Using PBE in VASP 6.6.1, runs on Te (P3_121) are made at several values of share of Te replaced by Se until the band gap comes to 0.976 eV, within 0.040 eV. No settings other than 0, 22.2, 55.6, 88.9 and 100 % could be computed in this series.

The series began at 88.9 %, with a result of 0.847 eV. As the value is too low and the direction is not yet known, a second point was calculated at 22.2 %. The result was 0.312 eV. The change was in the wrong direction. A run at 100 %, on the opposite side, gave 0.999 eV. The result at 100 %, 0.999 eV, falls within the tolerance. The target of 0.976 eV was thus met after three runs. Interpolating between the runs, exactly 0.976 eV would be reached at about 98.3 %.